Which of these 14 lead-doped crystals reaches a change in volume per atom of 4.831 %, to within 0.200 %? Candidates were calculated one by one, r2SCAN in the unnamed code. For reference, here is the distance to the site's neighbours of every candidate, taken from earlier calculations:

```
candidate    crystal structure                      defect  mean distance to neighbours (Å)
Sc6In2CN                 Fm-3m  Pb-doped, cell of 40 atoms                             3.20
AlIn5As2P4                  Cm  Pb-doped, cell of 36 atoms                             2.73
Th2Sn3Bi3                 R-3m  Pb-doped, cell of 32 atoms                             3.46
GeNi2O4                 spinel  Pb-doped, cell of 28 atoms                             2.08
Al2Ru                     Fddd  Pb-doped, cell of 48 atoms                             2.75
ScVO4                   I4_1/a  Pb-doped, cell of 24 atoms                             2.06
HfTi2CN2                  Imm2  Pb-doped, cell of 30 atoms                             2.36
AlGaInAs3                   Cm  Pb-doped, cell of 36 atoms                             2.76
AgInTe2                  I-42d  Pb-doped, cell of 32 atoms                             3.01
ZnSnP2                   I-42d  Pb-doped, cell of 40 atoms                             2.60
Y2ScInN4                 I-4m2  Pb-doped, cell of 32 atoms                             2.47
AlRu                 CsCl type  Pb-doped, cell of 32 atoms                             2.79
Sc6In2O                  Fm-3m  Pb-doped, cell of 36 atoms                             3.19
Ga4In2Sb5As                 Pm  Pb-doped, cell of 24 atoms                             2.89
```

Previous results for lead-doped crystals say that a larger distance to the site's neighbours mostly means a smaller change in volume per atom, at least within this group. The search relies on that.

The calculated change in volume per atom of Pb-doped ZnSnP2, the first candidate, is 0.543 %.

Too low. Moving to a smaller distance to the site's neighbours, I ran Pb-doped ScVO4 (distance to the site's neighbours 2.06 Å) and got 4.939 %.

This crystal meets the target within the tolerance. Total: two runs.